**Which of the crystals of space group P3m1 that contain sulfur has the required density**

Target: a density of 9.2 g/cm³, within 0.2 g/cm³, among 13 crystals of space group P3m1 that contain sulfur. Candidates were calculated one by one with rev-vdW-DF2 in VASP.

Each candidate's mean atomic mass, already known, is given below.

```
candidate     mean atomic mass (u)
VPtSe2S2                        78
NbMoSe3S                        76
PtTeS                          118
BePbSeS                         82
ZrHfSn2Se4S4                    79
GeAs2CS5                        44
NbVSe2S2                        61
Pt5Te3Se6S                     124
Bi3Sb3Se4S2                    114
TiSn2Se3S3                      69
Ti2NbSe4S2                      63
W2Te2SeS                       122
WMo3Te4S4                       93
```

For crystals of space group P3m1 that contain sulfur, earlier results show that a higher mean atomic mass mostly goes with a higher density. The choice of candidate follows this. The search starts with PtTeS, giving 8.8 g/cm³. Since the value falls short, we chose Pt5Te3Se6S, with a higher mean atomic mass of 124 u, and obtained 9.6 g/cm³. The last two results, taken on a straight line, point to a mean atomic mass near 121 u. Next is W2Te2SeS, closest at 122 u. It gives 9.2 g/cm³. This is the crystal sought, so the search ends here.